### Finding a crystal with a set work function among films with (010) faces that contain silicon

Out of 10 films with (010) faces that contain silicon, we want the one with a work function of 4.70 eV within 0.03 eV. The work function comes from PBEsol calculations in Quantum ESPRESSO, done candidate by candidate.

For each candidate, the mean nearest-neighbour distance is known from earlier calculations and is given in the following table.

| candidate | crystal structure | film | mean nearest-neighbour distance (Å) |
|---|---|---|---|
| NiPtSi2(010) | Pmc2_1 | 5.8 Å | 2.301 |
| VCo2NiSi2(010) | P2_1/m | 7.1 Å | 2.259 |
| CoNi2PtSi4(010) | – | 12 Å, Pt at the surface | 2.281 |
| W3MoSi8(010) | Immm | 3.9 Å | 2.494 |
| ScVSi2(010) | Pmc2_1 | 10.1 Å | 2.467 |
| NiPdSi2(010) | Pmc2_1 | 17.5 Å | 2.325 |
| TiPdSi2(010) | Pmn2_1 | 11.4 Å | 2.490 |
| PdPtSiGe(010) | P2_1/m | 3.6 Å | 2.404 |
| Ti2Pt2Si3Ge(010) | – | 11 Å, Ge at the surface | 2.510 |
| PdPtSi2(010) | Pmc2_1 | 12.0 Å | 2.397 |

To pick candidates we lean on earlier results for films with (010) faces that contain silicon: those with a larger mean nearest-neighbour distance mostly have a smaller work function.

For Ti2Pt2Si3Ge(010), the first candidate, the work function is 4.01 eV. To bring the value up we choose a smaller mean nearest-neighbour distance: NiPdSi2(010) has 2.325 Å and gives 4.38 eV. Since we fell short, we look for a smaller mean nearest-neighbour distance. VCo2NiSi2(010), at 2.259 Å, gives 4.87 eV. Drawing a straight line through the last two points, we expect the target near a mean nearest-neighbour distance of 2.282 Å. So we take CoNi2PtSi4(010) (2.281 Å) and get 4.72 eV. That meets the target of 4.70 eV within the tolerance, and the search stops here.